The search looks among 11 crystals that contain iodine for one with a band gap of 1.878 eV ± 0.090 eV. Candidates are calculated one by one with rev-vdW-DF2 in Quantum ESPRESSO.

For each candidate, the volume per atom is known from earlier calculations:

| candidate | structure | volume per atom (Å³) |
|---|---|---|
| PbI2 | R-3m | 43.02 |
| Ge3SnI8 | P-6m2 | 39.48 |
| Ge2SbSe2I3 | Cmcm | 29.84 |
| Ag2PbBiI | P3m1 | 31.18 |
| Cd2Si2As3I3 | Cm | 27.19 |
| PbIBr | R3m | 39.12 |
| SnPbI2Br2 | Pm | 38.24 |
| BiSI | Pnma | 30.86 |
| NaI | rock salt | 33.57 |
| AlPd3Pb2I2 | Imm2 | 26.29 |
| ScAuIN | R3m | 18.99 |

Among crystals that contain iodine, a larger volume per atom has mostly gone with a larger band gap in earlier results, and the search uses this as a guide.

The search begins with Ag2PbBiI, which gives 0.153 eV.

The result falls short of the target. Moving to a larger volume per atom, we take PbI2 (43.02 Å³), which gives 2.196 eV.

A linear estimate from the last two results points to a volume per atom near 41.18 Å³. The closest remaining candidate is Ge3SnI8, at 39.48 Å³, with 1.167 eV.

With three runs completed, the results and the guiding rule narrow the volume per atom of the wanted crystal to the range from 39.48 Å³ to 43.02 Å³. The candidate list contains no untried crystal in this range, so the search ends here. The nearest result was 2.196 eV, for PbI2.